The question for Sr2ZrTiO6 (P4/mmm) is at which pressure its lattice parameter a reaches 4.006 Å, within 0.002 Å. We answer it with PET-OMAD-S calculations in UPET 0.3.1. The calculations can only be run at the following settings: 0, 1.5, 3 and 6 GPa.

The first run, at 1.5 GPa, gives 4.018 Å. Our current result is too high. We know from physics that pressure usually shortens the lattice parameters. This points to 3 GPa as the next setting, and the calculation gives 4.006 Å. The result therefore meets the target of 4.006 Å within the tolerance, and we end the search.